Using PET-MAD-S 1.6 in UPET 0.3.1, we seek the pressure for which the isotopically pure lattice thermal conductivity at 300 K of NaCl (rock salt) comes to 19.0 W/(m K), allowing a tolerance of 0.7 W/(m K). Runs were possible at 0, 2, 4, 6 and 8 GPa and at no other settings, which limits the question to these points.

A first calculation at 0 GPa gives 5.4 W/(m K). With the first run at a limit of the range and its value too low, the search could move in one direction only. It turned next to 4 GPa, and the result was 11.7 W/(m K). Following a linear estimate of about 8.6 GPa from the last two runs, we take the closest available setting, 8 GPa, which gives 18.9 W/(m K). This meets the target of 19.0 W/(m K) within the tolerance, and the search stops.